The aim was to find, among 11 crystals that contain bismuth, one whose formation energy is -1.8485 eV/atom to within 0.0700 eV/atom. I used AM05 in SIESTA and calculated one candidate at a time.

Earlier calculations give the mean nearest-neighbour distance of all candidates, as listed below.

| candidate | structure | mean nearest-neighbour distance (Å) |
|---|---|---|
| BaBiO3 | C2/m | 2.29 |
| NaLiBi2O6 | R32 | 2.12 |
| Li2AuBi | F-43m | 2.92 |
| NbPb2BiO6 | Amm2 | 2.08 |
| InAg9SnBi | P3m1 | 2.94 |
| AlFeBi2O6 | C2/m | 1.99 |
| BiSb | zinc blende | 3.08 |
| TaBiS4 | Cmmm | 2.47 |
| NaBi | P4/mmm | 3.42 |
| NaBiTe2 | I4_1/amd | 3.13 |
| CoBiO3 | P4mm | 1.97 |

Among crystals that contain bismuth, earlier results show that those with a larger mean nearest-neighbour distance mostly have a higher formation energy. I used this to guide the choice.

The first candidate is NaBi, and its formation energy comes out as -0.3150 eV/atom. That is too high, so I turned next to a crystal with a smaller mean nearest-neighbour distance: BaBiO3, whose mean nearest-neighbour distance is 2.29 Å. It gives -1.8452 eV/atom. I therefore take this crystal as the answer to the search, after two runs in total.